Screening crystals that contain gallium for a specified Debye temperature

Aim: to find which of 12 crystals that contain gallium has a Debye temperature of 258.1 K, within 10.0 K. The Debye temperature is calculated with PET-MAD-S 1.6 in UPET, one candidate at a time. Known mean atomic mass of the candidates:

```
candidate            mean atomic mass (u)
GaInCdS4 (Ama2)                     60.74
GaIn2P3 (I-4m2)                     65.38
Zr10AlGaSb6 (P-31m)                 96.64
AlGa4In2AuSb8 (Cm)                 106.66
GaAgTe2 (I-42d)                    108.20
Al2Ga2InSb5 (R3m)                   91.70
Ga3In2N5 (R3m)                      50.88
GaSb (wurtzite)                     95.74
GaCuSeS (P3m1)                      61.08
Al4GaP4N (Imm2)                     31.56
Y2ScGaN4 (P2/m)                     43.56
Al2Ga4In2As5N3 (Pm)                 61.20
```

Earlier results for crystals that contain gallium show that those with a higher mean atomic mass mostly have a lower Debye temperature. This guides the choice of candidates.

1. The first candidate is Ga3In2N5, and its Debye temperature comes out at 488.5 K.
2. Too high. Moving to a higher mean atomic mass, the search takes GaSb, whose mean atomic mass is 95.74 u, and obtains 258.2 K.

The crystal sought has thus been found, and the search is complete.